Target for this search: a formation energy of −0.9505 eV/atom, within 0.0400 eV/atom, among 13 crystals that contain iridium. Candidates are calculated in turn with PBEsol in VASP 6.6.1.

Each candidate's mean nearest-neighbour distance, taken from earlier calculations, appears in the following table.

```json
[
  {"candidate": "AlCuIr2", "structure": "P3m1", "mean nearest-neighbour distance (Å)": 2.58},
  {"candidate": "IrP2", "structure": "P2_1/c", "mean nearest-neighbour distance (Å)": 2.26},
  {"candidate": "Lu4Ag2AuIr", "structure": "R-3m", "mean nearest-neighbour distance (Å)": 2.92},
  {"candidate": "Cu2AgIr", "structure": "Pmm2", "mean nearest-neighbour distance (Å)": 2.61},
  {"candidate": "PtIrRuMo3", "structure": "Amm2", "mean nearest-neighbour distance (Å)": 2.71},
  {"candidate": "IrRu5", "structure": "P-6m2", "mean nearest-neighbour distance (Å)": 2.63},
  {"candidate": "Sr3NiIrO6", "structure": "R-3c", "mean nearest-neighbour distance (Å)": 2.14},
  {"candidate": "Cu2Ir2W3Mo", "structure": "Pm", "mean nearest-neighbour distance (Å)": 2.66},
  {"candidate": "Ti3Ir3Si2Ge", "structure": "P-6", "mean nearest-neighbour distance (Å)": 2.49},
  {"candidate": "Al3CoIr2", "structure": "C2/m", "mean nearest-neighbour distance (Å)": 2.51},
  {"candidate": "Ni2Ir2Si3Ge", "structure": "Pm", "mean nearest-neighbour distance (Å)": 2.34},
  {"candidate": "Ni2CuIr", "structure": "Pmmm", "mean nearest-neighbour distance (Å)": 2.54},
  {"candidate": "IrRu", "structure": "R-3m", "mean nearest-neighbour distance (Å)": 2.68}
]
```

For crystals that contain iridium, earlier results indicate that formation energy is mostly higher where mean nearest-neighbour distance is larger. The search uses this to pick candidates.

A first calculation on PtIrRuMo3 yields −0.1484 eV/atom. Since the result is too high, Ti3Ir3Si2Ge is chosen next for its smaller mean nearest-neighbour distance of 2.49 Å, and it gives −0.9408 eV/atom. The search is complete after two runs, since this crystal meets the target.